A crystal with a substitution energy of 5.394 eV, within 0.200 eV, is sought among 12 arsenic-doped crystals. One candidate at a time is calculated with SevenNet-0 in SevenNet 0.13.0.

For each candidate, the change in volume per atom has been calculated before. These values are summarised in the table that follows.

| candidate | crystal structure | defect | change in volume (%) |
|---|---|---|---|
| Nb2SnC | P6_3/mmc | As-doped, cell of 32 atoms | -1.15 |
| ZrGeO4 | F222 | As-doped, +1.5% biaxial strain in the (110) plane, cell of 30 atoms | 5.22 |
| Ga5InN6 | P3m1 | As-doped, cell of 36 atoms | 4.59 |
| LaCu2Si2 | I4/mmm | As-doped, cell of 25 atoms | 0.71 |
| MoSiGe | I4mm | As-doped, cell of 27 atoms | 0.00 |
| Li5GaTeN2 | P4/mmm | As-doped, cell of 36 atoms | -2.83 |
| ZrTi3O8 | C222 | As-doped, cell of 36 atoms | 5.79 |
| SiC | R3m | As-doped, cell of 40 atoms | 3.88 |
| NbPO5 | P4/nmm | As-doped, cell of 28 atoms | 1.95 |
| PdSi | P2_13 | As-doped, cell of 32 atoms | 1.03 |
| BeCo | CsCl type | As-doped, cell of 32 atoms | 1.21 |
| RuSi | CsCl type | As-doped, cell of 32 atoms | 1.05 |

We rely on a trend found in earlier results for arsenic-doped crystals. A larger change in volume per atom there mostly comes with a higher substitution energy. This trend informs which candidate to try. For As-doped BeCo, the first candidate, the substitution energy is -0.382 eV. The value lies below the target. The next choice is As-doped ZrTi3O8, with a larger change in volume per atom of 5.79 %. It gives 6.572 eV. The last two results, joined by a straight line, point to a change in volume per atom of about 5.01 %. As-doped ZrGeO4 is nearest among those left (5.22 %) and gives 5.417 eV. This value is within the tolerance. The search ends with this crystal, after three runs.